This work finds, by MACE-MPA-0 calculations with MACE, the biaxial strain in the (001) plane for which the minimum optical phonon frequency of WSi2 (I4/mmm) equals 270.43 cm⁻¹ to within 1.00 cm⁻¹. Within this study, simulations are restricted to -2.4, -1.6, -0.8 and 0 %.

The first run, at 0 %, gives 243.32 cm⁻¹.

An initial calculation at the limit of the range gave a value below the target. Only settings in one direction are therefore left, and −0.8 % follows with 252.43 cm⁻¹.

A straight line through the last two runs reaches the target near −2.38 %. The nearest available setting, −2.4 %, gives 270.25 cm⁻¹.

This lies within the tolerance of the target, so the search ends after three runs.

For reference, each run is given below in chronological order.

```
strain (%)  min. optical phonon at Γ (cm⁻¹)
0                                    243.32
−0.8                                 252.43
−2.4                                 270.25
```